This part of the data set looks for a crystal among 9 crystals of space group P-3m1 whose density is 8.9 g/cm³, to within 0.3 g/cm³. Candidates are calculated one after the other with EAM in LAMMPS.

The known mean atomic masses of the candidates are given in the table that follows.

| candidate | mean atomic mass (u) |
|---|---|
| NiPt | 127 |
| ZrTi | 70 |
| NiCu5 | 63 |
| Fe3Co2Ni | 57 |
| TiTaW2 | 149 |
| Cu2Pt | 107 |
| Co3Pd2 | 78 |
| CoCu | 61 |
| Co6Pd | 66 |

Since earlier results for crystals of space group P-3m1 show that those with a higher mean atomic mass mostly also have a higher density, the mean atomic mass served as a guide in choosing the next candidate. The search starts with Co3Pd2, whose density comes out at 10.1 g/cm³. Being above the target, this calls for a lower mean atomic mass. The next candidate is therefore Co6Pd, whose mean atomic mass of 66 u leads to 9.3 g/cm³. A linear estimate from the last two results suggests a mean atomic mass of about 60 u. Among the crystals not yet calculated, CoCu is the closest, at 61 u, and its result is 8.8 g/cm³. This crystal is therefore the one the search was looking for, found after three runs.